## Search for the pressure at which BP (wurtzite) reaches a given density

Goal: a density of 3.144 g/cm³ for BP (wurtzite), within 0.010 g/cm³, by varying the pressure. All runs use PBE+D3(BJ) in ABINIT. Runs are possible only at 0, 2, 4 and 8 GPa.

The search starts at 4 GPa with a result of 3.104 g/cm³. With the value too low, the search moves toward 8 GPa because pressure raises the density. That run gives 3.170 g/cm³. The results for 4 GPa and 8 GPa bracket 3.144 g/cm³, and no setting lies between them. Both miss the tolerance. 8 GPa is the closer, at 3.170 g/cm³. A straight line through the two results crosses the target at about 6.4 GPa.